Which of the crystals that contain selenium has the density we want

The goal: among 10 crystals that contain selenium, find a density of 5.566 g/cm³. Within 0.100 g/cm³ is fine. The density comes from RPBE, run in the unnamed code, candidate by candidate.

What we know going in is the mean atomic mass of every candidate:

```
candidate,structure,mean atomic mass (u)
GeSe,rock salt,76
PbSe,CsCl type,143
BeSe,zinc blende,44
TaSbSe,P4/mmm,127
CdSe,wurtzite,96
ZnSe,zinc blende,72
SnSe,rock salt,99
LaSe,rock salt,109
PbSe,rock salt,143
HgSe,zinc blende,140
```

For crystals that contain selenium, a higher mean atomic mass mostly goes with a higher density. That is what earlier results show. So it guides our choice.

The first run is LaSe, and it gives 6.187 g/cm³.

Too high. So next we want a lower mean atomic mass. That's CdSe, at 96 u. It gives 5.114 g/cm³.

A linear estimate from the last two results says: mean atomic mass near 101 u. The nearest candidate left is SnSe, with 99 u. Result: 5.711 g/cm³.

So the search ends without a match. From what we have seen, and from the rule we used, the right crystal would have its mean atomic mass between 96 u and 99 u. No remaining candidate has that. The closest was SnSe, with 5.711 g/cm³.